Calculations with r2SCAN in VASP 6.6.1 were performed for one candidate at a time, in order to identify among 8 crystals that contain lanthanum one whose band gap is 3.3 eV, within 0.1 eV.

The mean nearest-neighbour distance of each candidate, as known from earlier calculations, is listed in the following table.

\begin{tabular}{lrr}
\hline
candidate & structure & mean nearest-neighbour distance (Å) \\
\hline
LaScNb2O8 & I-4 & 1.954 \\
La2Ti2O7 & Fd-3m & 2.065 \\
La2O3 & P-4m2 & 2.413 \\
LaLuBiP & R3m & 2.963 \\
CaLaAlO4 & I4mm & 2.056 \\
La2ScAlSe6 & P4/mmm & 2.672 \\
LaAlO3 & P6\_3/mmc & 1.964 \\
La2SeO2 & P-3m1 & 2.549 \\
\hline
\end{tabular}

The selection was guided by earlier results for crystals that contain lanthanum, in which a larger mean nearest-neighbour distance is mostly accompanied by a smaller band gap.

A value of 0.0 eV was obtained for the first candidate, LaLuBiP. A crystal with a smaller mean nearest-neighbour distance was needed after this low value, and La2Ti2O7, at 2.065 Å, was calculated, giving 3.3 eV. This crystal was therefore identified as the one sought, after two runs.